The band gap of Mg2HgSeS2 (P3m1) depends on the share of S replaced by Te, and the task is to find the setting at which it equals 0.634 eV within 0.010 eV. All calculations use PBEsol in VASP. Runs can be carried out only at 0, 12.5, 50, 87.5 and 100 %, so the answer has to be found among these settings.

Starting at 100 %, the calculation returns 0.263 eV. The search began at one of the two extreme settings, and the value obtained there was too low. This leaves only the settings on a single side as options, and 50 % was run next. It gave 0.499 eV. A linear estimate from the last two points puts the target at roughly 21 %. The next run is therefore made at 12.5 %, the nearest available setting, and gives 0.603 eV. Drawing a straight line through the last two runs places the target near 1 %. The closest setting that can be used is 0 %, and there the result is 0.636 eV. This is close enough to the target to end the search, which took four runs in total.

Each of the runs mentioned above is listed in the table that follows, in the order of calculation.

| share replaced (%) | band gap (eV) |
|---|---|
| 100 | 0.263 |
| 50 | 0.499 |
| 12.5 | 0.603 |
| 0 | 0.636 |